### Finding the biaxial strain in the (0001) plane that gives InN (wurtzite) a chosen maximum zone-centre phonon frequency without LO shift

The maximum zone-centre phonon frequency without LO shift of InN (wurtzite) is to be brought to 527.11 cm⁻¹, within 3.00 cm⁻¹, by choosing the biaxial strain in the (0001) plane. MACE-MPA-0 calculations in MACE are used. The possible settings are -1.5, 0, +1.5 and +3 %. Values between them were not calculated.

A first calculation at 0 % yields 550.25 cm⁻¹.

The value is too high. With only one run, the direction is unclear. A run at -1.5 % gives 566.44 cm⁻¹.

A linear estimate from the last two runs puts the target near +2.1 %. The closest setting is +1.5 %, which gives 534.98 cm⁻¹.

The target is still further on. The next run is made at +3 %. It gives 521.66 cm⁻¹.

No available setting met the tolerance. The target of 527.11 cm⁻¹ lies between the results for +1.5 % and +3 %, but neither is close enough. The closer result came from +3 %, with 521.66 cm⁻¹. A straight line between the two results reaches 527.11 cm⁻¹ at about +2.4 %.